The question addressed here is which pressure brings the change in volume per atom of ZrTi2TaSi4 (Pmm2) to -2.8 %, to within 0.2 %, and it is answered by a series of PBEsol calculations with VASP 6.6.1. Runs are available at 3, 6, 9 and 12 GPa and at no other setting.

Starting at 9 GPa, we obtain -6.3 %.

This value is too low, and since a single run does not show which way to go, a second run is made at 3 GPa. It gives -2.8 %.

That is close enough to the target, so the search stops at this point, having taken two runs.